**Finding a target minimum direct gap among crystals of three elements**

Among 14 crystals of three elements, which one comes to a minimum direct gap of 1.0 eV, within 0.1 eV? To find out, LDA calculations are run in VASP 6.6.1, one crystal at a time.

The table below collects the volume per atom for every candidate, as found in earlier calculations.

| candidate | volume per atom (Å³) |
|---|---|
| Al5GaN6 (R3) | 10.41 |
| Al5InN6 (R3) | 10.98 |
| Ga2BP3 (Cc) | 16.43 |
| CuSbBr4 (P2/m) | 26.23 |
| TiSi2C3 (I-4m2) | 11.02 |
| Y3AlN4 (R-3m) | 12.55 |
| LiNbN2 (R-3m) | 12.06 |
| ZrPtSi (half-Heusler) | 18.42 |
| Zr2HfO6 (Immm) | 10.53 |
| ZrGeO4 (Pmmn) | 10.23 |
| Mg3Zn5O8 (Amm2) | 11.45 |
| SnSeS (C2/m) | 23.34 |
| Al6AsP5 (P-4m2) | 20.53 |
| Li7TaO6 (R3) | 8.81 |

In previous results for crystals of three elements, the minimum direct gap is mostly smaller when the volume per atom is larger. That trend guides which candidate to try.

We start with ZrPtSi. Its minimum direct gap comes out as 1.9 eV. That is above the target, so the next candidate has a larger volume per atom: SnSeS, at 23.34 Å³. It gives 0.9 eV. This crystal is the one that was looked for, so the search stops here.